LaCO (C2/m): share of O replaced by S required for a given band gap

This search determined the share of O replaced by S at which the band gap of LaCO (C2/m) equalled 2.54 eV within 0.09 eV, using HSE06 in VASP 6.6.1. Structural relaxation had been carried out earlier with a different method, r2SCAN. At no setting other than 0, 25, 50, 75 and 100 % was a run possible.

A first calculation at 50 % yielded 3.27 eV. The value lay above the target. Since a single run gave no direction, a second was made at 0 %, giving 4.44 eV. The straight line through the two most recent results crossed the target near 81 %. At 75 %, the nearest available setting, the result was 2.96 eV. A straight line through the last two runs reached the target at about 96 %. The nearest available setting, 100 %, gave 2.59 eV. This was within the tolerance, and the search ended.